Target: a mean nearest-neighbour distance of 2.861 Å for Ge2Sn4Te3Se3 (P2/m), with a tolerance of 0.006 Å. We vary the pressure and calculate each case with PBEsol in GPAW. The settings we can actually compute are 0, 2, 4 and 8 GPa, and no others.

The first calculation is at 0 GPa, and it gives 2.971 Å.

We are too high at the moment. We know that pressure usually brings the atoms closer together. That points to 4 GPa, which gives 2.907 Å.

From the last two runs, a straight line gives about 6.9 GPa. Closest available is 8 GPa, which gives 2.859 Å.

That is inside the tolerance. No further runs are needed.